# Finding the pressure at which AlIn2N3 (Cmc2_1) reaches a target lattice parameter b

The aim of this numerical experiment is to find the pressure at which the lattice parameter b of AlIn2N3 (Cmc2_1) reaches 17.5647 Å, within 0.0300 Å, using PBE calculations in GPAW. Within the present set of calculations, the setting can take only the values 0, 5, 10 and 20 GPa, and values in between are not accessible.

The search opens with a run at 0 GPa, which gives 17.8998 Å. As the current result is too high and pressure usually shortens the lattice parameters, the search continues on the side this indicates, with 10 GPa. That run gives 17.5776 Å. Since this falls inside the tolerance, the search ends, after two runs in total.